This report tracks a search for the strain along [100] under uniaxial stress that brings the uniaxial stress of HfTiV2O8 (Cmm2) to 3.9 GPa within 0.7 GPa, using PBE in VASP. Only the settings -2.4, -1.2, +1.2 and +2.4 % are available for runs.

Starting at -1.2 % gives -3.8 GPa.

The value so far is too low. Since more stretching needs more tensile stress, the next run used +1.2 %, which gave 3.8 GPa. The result meets the target of 3.9 GPa within tolerance, and the search is complete.